## Matching a target formation energy within crystals that contain aluminium

We are looking for a crystal among 10 crystals that contain aluminium with a formation energy of -0.70 eV/atom, give or take 0.10 eV/atom. Each candidate is calculated in turn with AM05 in SIESTA. For each candidate the mean atomic mass is already available:

| candidate | structure | mean atomic mass (u) |
|---|---|---|
| AlIn3Au2 | Cmmm | 127.56 |
| Ba2TaAlO6 | P4/mmm | 57.86 |
| La2ScAlO6 | P-6m2 | 44.58 |
| AlGaIn2Te4 | I222 | 104.59 |
| AlIn3Pd2 | Cmmm | 97.38 |
| Al2CuRh | Heusler | 55.10 |
| Al2RuBiO6 | R3 | 46.00 |
| CaAl2Si2 | P-3m1 | 30.04 |
| AlIn3Ni2 | Cmmm | 81.47 |
| AlWN2 | P3m1 | 59.71 |

To choose among the candidates, we lean on earlier results for crystals that contain aluminium. In those, a higher mean atomic mass mostly came with a higher formation energy. First up is La2ScAlO6, with a formation energy of -3.39 eV/atom. That is too low. The next candidate, AlGaIn2Te4, has a higher mean atomic mass (104.59 u) and gives -0.15 eV/atom. A linear estimate from the last two results points to a mean atomic mass of roughly 94.40 u. The closest remaining candidate is AlIn3Pd2, at 97.38 u, which gives -0.39 eV/atom. Drawing a straight line through the last two points, the target should be near a mean atomic mass of 88.07 u. We take AlIn3Ni2 (81.47 u), the nearest one left, and get -0.08 eV/atom. AlIn3Ni2 does not follow the rule of thumb: its result moved away from the target. So the mean atomic mass is not everything, and we continue. To bring the value down, we choose a crystal with a lower mean atomic mass, namely AlWN2 (59.71 u). The result is -0.76 eV/atom. So this crystal matches within the tolerance, and the search stops here.